### Share of Zr replaced by Nb needed for a given volume per atom in ZrC (rock salt)

Search over share of Zr replaced by Nb for ZrC (rock salt). Target volume per atom: 11.043 Å³ ± 0.080 Å³. Method PET-OMAD-S, program UPET. Only 0, 25, 50, 75 and 100 % are open for calculation.

The first calculation, at 0 %, returns 12.719 Å³. Too high on the first run, which already used an extreme setting. The search can only continue on the opposite side. 25 % gives 12.221 Å³. Straight-line estimate: 84 %. Next run at 75 %, the nearest available, returns 11.394 Å³. Drawing a line through the last two results gives about 96 %. At 100 % the result is 11.030 Å³. The target is met within tolerance after four runs. No further runs.